Picking one of the films with (11-20) faces by its ionisation energy

The task is to pick out, from 10 films with (11-20) faces, a crystal whose ionisation energy is 6.684 eV within 0.050 eV. Each candidate is calculated in turn with PBE, using ABINIT 10.8.3. For reference, these are the band gaps of the candidates, known from earlier calculations:

| candidate | crystal structure | film | band gap (eV) |
|---|---|---|---|
| Al5As2P3(11-20) | R3m | 7.9 Å | 1.29 |
| ZnCdHgSe3(11-20) | P3m1 | 6.4 Å | 1.23 |
| AlH3(11-20) | R-3c | 4.5 Å | 3.03 |
| Ga3AlAs4(11-20) | P3m1 | 10.1 Å | 1.23 |
| Al2Ga3As3P2(11-20) | R3m | 8.0 Å | 1.15 |
| Zn3Se2S(11-20) | P3m1 | 4.0 Å | 2.53 |
| Mg2AsI(11-20) | R3m | 6.7 Å | 1.37 |
| AlGaInP3(11-20) | P3m1 | 6.0 Å | 0.66 |
| Al4GaP5(11-20) | R3m | 7.8 Å | 1.39 |
| LiNbO3(11-20) | R3c | 10.4 Å | 3.15 |

Among films with (11-20) faces, a larger band gap has mostly gone with a higher ionisation energy in earlier results. That helped decide which candidate to try.

1. The first candidate was Ga3AlAs4(11-20), with an ionisation energy of 5.171 eV.
2. That is too low, so the next candidate has a larger band gap: LiNbO3(11-20), with 3.15 eV. It gave 6.694 eV.

Since that is close enough to 6.684 eV, this crystal is the one the search was meant to find, and the search ends after two runs.